**Control of the density of Nb5Cu4Si4 (I4/m) by biaxial strain in the (001) plane**

We searched for the biaxial strain in the (001) plane at which the density of Nb5Cu4Si4 (I4/m) equals 7.27 g/cm³ to within 0.01 g/cm³. All runs used MACE-MPA-0 as implemented in MACE. Calculations are available only at -0.5, 0, +0.5 and +1 %.

The starting point was 0 %, which gave 7.35 g/cm³. So far the result is too high. It is known that stretching a crystal usually lowers its density. The search therefore moves to +0.5 %. There the value is 7.31 g/cm³.

Drawing a straight line through the last two results gives about +1.00 % for the target. The closest setting available, +1 %, gave 7.27 g/cm³. This meets the tolerance. In total, the search required three runs.

The table below lists all runs described above in the order in which they were performed.

\begin{tabular}{lr}
\hline
strain (\%) & density (g/cm³) \\
\hline
0 & 7.35 \\
0.5 & 7.31 \\
1 & 7.27 \\
\hline
\end{tabular}